**Searching crystals of space group I-4m2 for a target volume per atom**

Here the task is to find, among 15 crystals of space group I-4m2, a crystal with a volume per atom of 21.4 Å³, within 0.6 Å³. The volume per atom is calculated in VASP 6.6.1 with SCAN, candidate by candidate.

Below, each candidate is listed with its mean atomic mass, which is already known.

```json
[
  {"candidate": "Al2BAsP2", "mean atomic mass (u)": 33.6},
  {"candidate": "Al2InSb3", "mean atomic mass (u)": 89.0},
  {"candidate": "Hg3SeS2", "mean atomic mass (u)": 124.1},
  {"candidate": "Al2InAs3", "mean atomic mass (u)": 65.6},
  {"candidate": "Al2GaAsP2", "mean atomic mass (u)": 43.4},
  {"candidate": "AlIn2P3", "mean atomic mass (u)": 58.3},
  {"candidate": "AlIn2N3", "mean atomic mass (u)": 49.8},
  {"candidate": "GaIn2P3", "mean atomic mass (u)": 65.4},
  {"candidate": "CsGaF4", "mean atomic mass (u)": 46.4},
  {"candidate": "KGaF4", "mean atomic mass (u)": 30.8},
  {"candidate": "GaIn2As3", "mean atomic mass (u)": 87.4},
  {"candidate": "Al2GaAs3", "mean atomic mass (u)": 58.1},
  {"candidate": "SiSn", "mean atomic mass (u)": 73.4},
  {"candidate": "GaIn2Sb3", "mean atomic mass (u)": 110.8},
  {"candidate": "Si3Ge5Sn2", "mean atomic mass (u)": 68.5}
]
```

Previous results for crystals of space group I-4m2 show mean atomic mass and volume per atom rising mostly together, those with a higher mean atomic mass having a larger volume per atom. This guides the selection.

For Hg3SeS2, the first candidate, the calculated volume per atom is 26.8 Å³. Too high a result calls for a lower mean atomic mass. The choice falls on Al2InSb3, whose mean atomic mass is 89.0 u, and it gives 31.0 Å³. Against the rule of thumb, Al2InSb3 moved the value away from the target. The mean atomic mass alone does not decide the result, and the search continues. To bring the value down, a crystal with a lower mean atomic mass is needed. Al2GaAsP2, with 43.4 u, gives 21.1 Å³. The result agrees with 21.4 Å³ within the tolerance, which identifies this crystal as the one sought.